**Choice of pressure for a required lattice parameter a in NbS (NiAs type)**

We need the pressure that brings the lattice parameter a of NbS (NiAs type) to 3.2402 Å, within 0.0020 Å. Runs are made with MS2 in VASP. The calculations cover 0, 2.5, 5 and 7.5 GPa. No other settings are available.

Start at 2.5 GPa. Result: 3.2702 Å. The value so far is too high. Since pressure usually shortens the lattice parameters, the next setting is 5 GPa. It gives 3.2542 Å. A linear estimate puts the target near 7.2 GPa. The run at 7.5 GPa, the nearest available, gives 3.2392 Å. The result is close enough to 3.2402 Å. The search ends here, after three runs.